**Pressure as a control parameter for the minimum direct gap of H4SeCN2 (Pmc2_1)**

The question addressed here is the pressure needed for the minimum direct gap of H4SeCN2 (Pmc2_1) to reach 2.693 eV within 0.010 eV. It is answered by LDA calculations run in CP2K 2026.2. Before these calculations, all structures were relaxed with HSE06+D3. Calculations are available only at 0, 1, 2 and 3 GPa.

A first calculation at 0 GPa yields 2.853 eV. A value that is too high at the extreme setting of the range leaves only one direction open. The search continued with 1 GPa and obtained 2.751 eV. A linear estimate from the last two runs places the target near 1.6 GPa. The closest setting that can be used is 2 GPa, and it yields 2.692 eV. This satisfies the tolerance around the target 2.693 eV, and the search concludes after three runs.

The table below lists all runs described above in the order in which they were carried out.

```
pressure (GPa)  minimum direct gap (eV)
0                                 2.853
1                                 2.751
2                                 2.692
```